For Ti2N (rutile), the biaxial strain in the (110) plane is sought at which the mean nearest-neighbour distance comes to 2.0715 Å, with a tolerance of 0.0020 Å. Each run is an r2SCAN calculation in the unnamed code. Calculations are available only at -3, -2, -1 and 0 %.

The initial run is made at -3 % and gives 2.0270 Å. So far the value is too low. It is known that stretching a crystal usually moves its atoms apart. The next run accordingly used -2 % and obtained 2.0419 Å. From a linear estimate through the last two points, the target lies at about 0.0 %. The next run therefore uses 0 % and gives 2.0718 Å. This lies within the tolerance, and the search ends after three runs.